This section looks for a crystal among 11 point defects in crystals that contain selenium whose change in volume per atom is 0.904 %, give or take 0.200 %. Candidates are calculated one by one with r2SCAN+D3(BJ) in VASP.

From earlier calculations, we have the following values of distance to the site's neighbours for the candidates.

| candidate | crystal structure | defect | mean distance to neighbours (Å) |
|---|---|---|---|
| HfTaSnSe6 | P3m1 | Bi-doped, cell of 36 atoms | 2.7950 |
| Pt4Te3Se3S2 | P3m1 | 16.7% Cl | 2.6556 |
| NbW3SeS7 | P3m1 | Br-doped, cell of 36 atoms | 2.6333 |
| ZrSnSe2S2 | P3m1 | As-doped, cell of 24 atoms | 2.6737 |
| NbMoSe4 | P-6m2 | In-doped, cell of 24 atoms | 2.6978 |
| Mo4TeSe5S2 | P3m1 | N-doped, cell of 36 atoms | 2.0098 |
| Hf2TeSeS2 | Pm | Nb-doped, cell of 24 atoms | 2.6636 |
| Sn4Se7S | Pm | I-doped, cell of 24 atoms | 3.0467 |
| PtSeS | P-3m1 | Ga-doped, cell of 24 atoms | 2.5099 |
| PtSe2 | CdI2 type | Au-doped, cell of 27 atoms | 2.6142 |
| NbMo3Se8 | P-6m2 | P-doped, cell of 36 atoms | 2.3983 |

Among point defects in crystals that contain selenium, earlier results indicate that the distance to the site's neighbours and the change in volume per atom tend to rise together. This is used to guide the choice.

We begin with Br-doped NbW3SeS7, whose change in volume per atom comes out as -0.066 %. The value falls short, so we move to Bi-doped HfTaSnSe6, with a larger distance to the site's neighbours of 2.7950 Å, and obtain 1.102 %. That settles it: this is the crystal the search set out to find.